A band gap of 6.4 eV, within 0.2 eV, is the target for a search among 10 crystals that contain nitrogen. Each candidate is calculated in turn with HSE06@PBE in GPAW 26.7.0. The calculations were performed on structures relaxed in advance with r2SCAN. Each candidate is listed below with its known mean atomic mass.

```
candidate	mean atomic mass (u)
BaSr2Si6N2O12 (P-3)	30.48
RbN3 (P4/mmm)	31.87
Zn2GeSnN4 (Pc)	47.27
AlGaIn6N8 (Cm)	56.11
CaMgMo2N6 (Cm)	34.03
CdCN2 (R-3m)	38.11
Ge2SnN4 (P2_1/m)	45.71
Ga5InN6 (P3m1)	45.62
BeSiN2 (Pna2_1)	16.28
AlB2N3 (Cc)	15.10
```

Earlier results for crystals that contain nitrogen show that those with a higher mean atomic mass mostly have a smaller band gap. For crystals that contain nitrogen, this is used to guide the choice.

For CaMgMo2N6, the first candidate, a band gap of 1.1 eV is obtained.

A lower mean atomic mass is sought because the last value is too low. The candidate BeSiN2 (16.28 u) is taken and gives 6.6 eV.

A value of 6.6 eV is obtained for BeSiN2, within the tolerance of the target, and the search is ended.